At which thickness of a film with (001) faces does the minimum direct gap of AgCl (rock salt) reach 3.813 eV, within 0.006 eV? GLLB-SC calculations in GPAW 26.7.0 are used to find out. Before the property calculations, each structure was relaxed with r2SCAN. Runs are available only at 5.5, 11.1, 16.6 and 22.2 Å.

At 11.1 Å, the starting point, the result is 3.871 eV. The result is above the target. To learn the direction, a run at 5.5 Å follows, which gives 4.039 eV. The last step went the wrong way, so the next run is on the other side, at 22.2 Å. It gives 3.809 eV. The result matches the target of 3.813 eV within the tolerance, so the search stops after three runs.